# The mean nearest-neighbour distance of crystals with the cubic perovskite structure that contain oxygen: a search for a target value

Our question: which of 10 crystals with the cubic perovskite structure that contain oxygen has a mean nearest-neighbour distance of 2.19 Å, within 0.01 Å? We calculate the mean nearest-neighbour distance for one candidate at a time, with LAK in VASP 6.6.1. The table below lists the mean atomic mass of each candidate. These values are already known.

```
candidate	mean atomic mass (u)
CaHfO3	53.3
GeSnO3	47.9
BaNbO3	55.6
BaTiO3	46.6
BaTaO3	73.3
BaSnO3	60.8
CaTiO3	27.2
KTaO3	53.6
AlInO3	38.0
CaZrO3	35.9
```

We can use a trend seen in crystals with the cubic perovskite structure that contain oxygen. Those with a higher mean atomic mass mostly have a larger mean nearest-neighbour distance.

1. We start with BaSnO3. The result is 2.26 Å.
2. Since the value exceeds the target, the next candidate should have a lower mean atomic mass. This is BaTiO3, at 46.6 u, which yields 2.19 Å.

That is our crystal. In total we made two runs.